Which of 8 crystals of space group P6_3mc that contain antimony has a lattice parameter a of 4.39 Å, within 0.03 Å? The lattice parameter a is calculated with PET-MAD-S 1.6 in UPET, one candidate at a time.

Known mean atomic masses of the candidates:

```
candidate  mean atomic mass (u)
VSbC2                     49.18
BeAgSb                    79.55
ScVSbP                    62.16
SrIn2SbP                  94.00
KSnSb                     93.19
LiBeSb                    45.90
NaSnSb                    87.82
BeAuSb                   109.25
```

The choice is guided by a trend seen in earlier results for crystals of space group P6_3mc that contain antimony: where the mean atomic mass is higher, the lattice parameter a is mostly larger.

For NaSnSb, chosen first, the result is 4.32 Å. The value is too low. Moving to a higher mean atomic mass, we calculate SrIn2SbP, whose mean atomic mass is 94.00 u, and obtain 4.32 Å. The last value is too low. Choosing a higher mean atomic mass leads to BeAuSb, with a mean atomic mass of 109.25 u, which gives 4.37 Å. Since this value is within the tolerance of the target, the crystal is the one sought, found after three runs.